# Search among crystals that contain tellurium for a prescribed effective electron mass

PBE calculations in CP2K are used to identify, among 9 crystals that contain tellurium, a crystal whose effective electron mass equals 0.660 mₑ within 0.010 mₑ. One candidate is calculated at a time.

Values of the minimum direct gap from earlier calculations are given below for all candidates.

```
candidate              minimum direct gap (eV)
Y2Te2O (P-6m2)                            0.88
MgPb4Te2Se3 (R3m)                         0.55
Ge2SnTe2Se (P3m1)                         0.54
SnPb4Te5 (I4/mmm)                         0.56
TiFeTe (half-Heusler)                     1.34
SrTe (rock salt)                          2.47
ZnHgSiTe4 (I-4)                           1.23
Pb5Te2S3 (R-3m)                           0.62
Zn5Te3Se2 (R3m)                           0.47
```

In previous results for crystals that contain tellurium, the minimum direct gap and the effective electron mass tend to rise together, so a larger minimum direct gap is taken to indicate a larger effective electron mass when candidates are selected.

The first candidate, Y2Te2O, yields an effective electron mass of 0.475 mₑ. As the result is too low, TiFeTe is calculated next, its minimum direct gap of 1.34 eV being larger. It yields 0.658 mₑ. This result is within the tolerance, so this crystal was identified as the one sought.